This search looks among 15 crystals that contain nickel for one with a mean nearest-neighbour distance of 2.39 Å, within 0.02 Å. Candidates are calculated one by one with SevenNet-0 in SevenNet 0.13.0.

The table below gives the mean atomic mass of each candidate, which is already known.

```
candidate                 mean atomic mass (u)
MnNi2Pd3Ge3 (Amm2)                       78.83
KNiF3 (cubic perovskite)                 30.96
TaAlCoNi (P4mm)                          81.39
NiCuRh (P3m1)                            75.05
Sc3NiC4 (Immm)                           30.20
AlCd3Ni3As (Pmm2)                        76.90
VNi4Si10 (R-3m)                          37.77
Ni3Se4 (C2/m)                            70.28
LiNi (CsCl type)                         32.82
Ni3Pt (Pmmm)                             92.79
ScMnNi2P2 (Pmn2_1)                       46.54
In3Ni2 (P-3m1)                           92.37
Mg3NiO4 (Pm-3m)                          24.45
HfNi2Si2 (I4/mmm)                        70.41
CoNi3Si8 (R-3m)                          38.31
```

We choose candidates using a trend in earlier results for crystals that contain nickel. In these, the mean nearest-neighbour distance is mostly larger when the mean atomic mass is higher.

1. KNiF3 is the first candidate. It gives 2.21 Å.
2. This is under the target. Next is ScMnNi2P2, with a higher mean atomic mass of 46.54 u. The result is 2.36 Å.
3. The result is below the target. The next choice is HfNi2Si2, with a higher mean atomic mass of 70.41 u. It gives 2.39 Å.

This crystal is the one we looked for. The search ends here.